The question was at which pressure the maximum zone-centre phonon frequency without LO shift of CoSe (NiAs type) reaches 284.12 cm⁻¹, within 1.00 cm⁻¹. It was answered by calculations with PBEsol in GPAW 26.7.0. Only 0, 2, 4 and 8 GPa are available as settings for these runs.

The first run, at 0 GPa, gave 254.70 cm⁻¹.
Since the first run already used an extreme setting and its value came out too low, the search could only continue in one direction. The next run was made at 2 GPa, which gave 262.75 cm⁻¹.
A straight line through the last two results gives about 7.3 GPa for the target. The nearest available setting is 8 GPa, which gave 284.44 cm⁻¹.
That meets the target: at 8 GPa, a value of 284.44 cm⁻¹ was obtained, after three runs in total.

The table below gives every run mentioned above, in the sequence in which it was carried out.

| pressure (GPa) | max. phonon at Γ, no LO shift (cm⁻¹) |
|---|---|
| 0 | 254.70 |
| 2 | 262.75 |
| 8 | 284.44 |